For ZnSnBi2O6 (R3), the band gap depends on strain along [11-20] under uniaxial stress. The aim is a value of 2.97 eV, within 0.01 eV. The calculations are done with PBEsol in GPAW 26.7.0. The settings at which a calculation may be performed are restricted to 0, +0.5, +1 and +1.5 %.

The search begins at 0 %. There the value is 3.00 eV.

An end setting was tried first, and the value was too high. The remaining settings all lie on one side of it. Next comes +1 %, which gives 2.93 eV.

A straight line through the last two runs reaches the target at about +0.43 %. The nearest available setting is +0.5 %. It gives 2.96 eV.

The target is 2.97 eV, and this is within the tolerance. We stop here.